On the biaxial strain in the (001) plane at which RuS2 (Pa-3) attains a prescribed strain normal to the plane

The question is at which biaxial strain in the (001) plane the strain normal to the plane of RuS2 (Pa-3) reaches -0.38 %, to within 0.04 %. Calculations with VASP at the r2SCAN level are used to answer it. Calculations are, however, available only at -1.5, -0.75, +0.75 and +1.5 %, so the answer must be drawn from these settings alone.

Starting at -1.5 %, one obtains 0.44 %.

Because a crystal that is stretched in a plane usually gets thinner across it, a value that is too high indicates which side of the range to explore. The next run, at -0.75 %, yields 0.21 %.

A straight line through the last two runs reaches the target at about +1.17 %. The nearest available setting is +1.5 %, which gives -0.39 %.

The result lies within the tolerance, so no further runs are needed.

The calculations just described are summarised, run by run and in the order performed, in the following table.

```
strain (%)  normal strain (%)
-1.5                     0.44
-0.75                    0.21
1.5                     -0.39
```